Using PBE in VASP, we searched for the biaxial strain in the (100) plane at which Cs2SnICl5 (I4mm) has a band gap of 1.63 eV, within 0.01 eV. Only -1.5, 0, +1.5 and +3 % are available as settings for the runs.

We started at 0 %. This gives 1.69 eV. The value exceeds the target. A second run at -1.5 % gives 1.63 eV. The search stops here, since the result matches 1.63 eV within the tolerance.